Setting the mean nearest-neighbour distance of TiMo3Te5Se3 (P3m1) by biaxial strain in the (0001) plane

Using VASP 6.6.1 at the rev-vdW-DF2 level, we searched for the biaxial strain in the (0001) plane giving TiMo3Te5Se3 (P3m1) a mean nearest-neighbour distance of 2.6366 Å, within 0.0020 Å. Only -3, -1.5, 0, +1.5 and +3 % can be used as settings for the runs.

Starting at 0 %, we obtain 2.6459 Å. The value so far is too high. Since stretching a crystal usually moves its atoms apart, the next run uses -1.5 %, which gives 2.6368 Å. That is within the tolerance of the target, so the search stops here.